We looked among 15 crystals that contain chromium for one whose density came to 5.3 g/cm³, within 0.2 g/cm³, calculating one candidate after another with PET-OMat-S in UPET. Before the search, the mean atomic mass was on hand for all candidates:

```
candidate          mean atomic mass (u)
Ta2NbCrN4 (P3m1)                     70
NbCrCN (R3m)                         43
MnCrNi2As2 (Pmm2)                    62
CrW (Cmmm)                          118
LiCrTe2 (P-3m1)                      79
CrBO3 (R-3c)                         22
VCr3Te6 (R-3)                        97
Cr3MoO8 (Pm)                         32
VMnCrAlO6 (R3)                       28
Cr3W2N5 (P-6m2)                      59
CrFeAs4 (P2/m)                       68
CuCrO2 (R-3m)                        37
CrWMo2N4 (P3m1)                      60
Ti2CrN3 (Immm)                       32
CrNi3 (R-3m)                         57
```

Among crystals that contain chromium, a higher mean atomic mass had mostly gone together with a higher density in earlier results. The search made use of this. The first candidate was CrBO3, with a density of 4.1 g/cm³. The result fell short, so a crystal with a higher mean atomic mass came next. Cr3MoO8, at 32 u, gave 4.5 g/cm³. The last two points, on a straight line, placed the target at a mean atomic mass of about 52 u. Among those left, CrNi3 with 57 u came closest. Its result was 8.7 g/cm³. Fitting a straight line to the two latest results gave a mean atomic mass of about 37 u. The nearest remaining candidate, CuCrO2 with 37 u, yielded 5.3 g/cm³. The match was close enough to 5.3 g/cm³, and the search among the crystals ended with this one.